Finding the thickness of a film with (11-20) faces that sets the electron affinity of ScTlS2 (P6_3/mmc)

The task is to find the thickness of a film with (11-20) faces at which ScTlS2 (P6_3/mmc) has an electron affinity of 3.20 eV, within 0.02 eV. Each trial is a PBE calculation in VASP. It should be borne in mind that the computations are limited to 3.8, 5.7, 7.6 and 9.5 Å.

A first calculation at 9.5 Å yields 2.80 eV.

With the first run made at a limit of the range and its value too low, settings on only one side are left for consideration. 5.7 Å is selected next. The result is 2.97 eV.

The direction was correct but the distance too small, so 3.8 Å comes next, giving 3.20 eV.

This is within the tolerance, so the search stops here.